Pressure as a means of adjusting the lattice parameter a of CoNiRuSi6 (P3m1)

The question was at which pressure the lattice parameter a of CoNiRuSi6 (P3m1) comes to 3.8270 Å, within 0.0020 Å. We answered it with MACE-MPA-0 calculations in MACE. Runs can be performed at 0, 1.5, 3 and 4.5 GPa, and at no other setting.

The first run, at 0 GPa, gave 3.8517 Å.
So far the result is too high. It is known that pressure usually shortens the lattice parameters. The search therefore moves to 1.5 GPa. There the value is 3.8388 Å.
A linear estimate from the last two runs places the target near 2.9 GPa. We used the nearest available setting, 3 GPa, and obtained 3.8267 Å.
This lies within the tolerance of the target value. No further runs are needed.